In this example, the biaxial strain in the (0001) plane is sought at which the Fermi velocity of TaSe2 (R-3m) reaches 4.380 ×10⁵ m/s, within 0.040 ×10⁵ m/s. The question is answered by calculations with LDA in SIESTA 5.4.2. The crystal structures used here had been relaxed beforehand with a different method, r2SCAN+D3(BJ). It should be kept in mind that runs are possible at -1.6, -0.8, 0, +0.8 and +1.6 % and at no other settings.

A value of 5.141 ×10⁵ m/s is found in the first run, which is made at -1.6 %. A value that is too high was found at the first setting, which lies at the edge of the available range. All remaining candidates are on one side of it. -0.8 % is therefore chosen, and the result is 4.930 ×10⁵ m/s. A straight line through the last two runs reaches the target at about +1.29 %. The nearest setting available is +1.6 %, where 4.374 ×10⁵ m/s is obtained. The value of 4.374 ×10⁵ m/s found at +1.6 % lies within the tolerance, so the search is finished after three runs.